Search among films with (010) faces for a target electron affinity

Goal: find among 14 films with (010) faces a crystal whose electron affinity is 3.899 eV, within 0.060 eV. Each candidate was calculated separately with PBE in Quantum ESPRESSO.

The table below lists the band gap of each candidate, taken from earlier calculations.

| candidate | crystal structure | film | band gap (eV) |
|---|---|---|---|
| ScAl3N4(010) | Cm | 6.5 Å | 2.49 |
| Ga3In2P5(010) | Cm | 4.0 Å | 1.88 |
| LiBC5(010) | Amm2 | 11.5 Å | 0.28 |
| HfPbS3(010) | Pnma | 5.7 Å | 1.72 |
| GeSnTeS(010) | Cm | 8.4 Å | 0.85 |
| Al3GaAs3P(010) | Cm | 8.0 Å | 1.18 |
| Cd5Te3Se2(010) | Cm | 9.1 Å | 1.33 |
| PbSO3(010) | P2_1/m | 5.4 Å | 3.33 |
| Al2GaInP4(010) | Cm | 4.0 Å | 2.09 |
| Zn2Cd3Se3S2(010) | Cm | 4.2 Å | 2.14 |
| Y2Sc3N5(010) | Immm | 9.4 Å | 0.21 |
| Ga4SbAs2P(010) | Cm | 8.2 Å | 1.02 |
| Al5SbAs3P(010) | Imm2 | 4.1 Å | 1.37 |
| AlGa4P5(010) | Imm2 | 9.7 Å | 1.02 |

Earlier results for films with (010) faces showed that those with a larger band gap mostly have a smaller electron affinity. This guided the choice of candidates.

1. For Al5SbAs3P(010), the first candidate, the result was 3.663 eV.
2. The value was below the target. We moved to a smaller band gap and took Ga4SbAs2P(010) (1.02 eV), which gave 3.905 eV.

This was the crystal we were looking for, so the search ended after two runs.